We wish to determine the biaxial strain in the (001) plane for which TiVCo2Si2 (Pmn2_1) has a volume per atom of 12.299 Å³, allowing a tolerance of 0.020 Å³. Each trial is a calculation with r2SCAN, carried out in the unnamed plane-wave code. Only the settings -1.5, -0.75, 0, +0.75 and +1.5 % may be used for runs. Intermediate values are not accessible.

The calculation at +0.75 %, our starting point, gives 12.370 Å³. We know from physics that stretching a crystal usually gives it more volume. With the present value too high, the appropriate next setting is -0.75 %, and the calculation there gives 12.141 Å³. From a linear estimate based on the last two runs, the target should be reached at about +0.28 %. The run at 0 %, the nearest possible setting, gives 12.254 Å³. We conclude that the target of 12.299 Å³ cannot be met with the available settings. It falls between the results for 0 % and +0.75 %, neighbours in the list, and both miss the tolerance. The closest result, 12.254 Å³, belongs to 0 %. A linear fit between the two points reaches the target at about +0.29 %.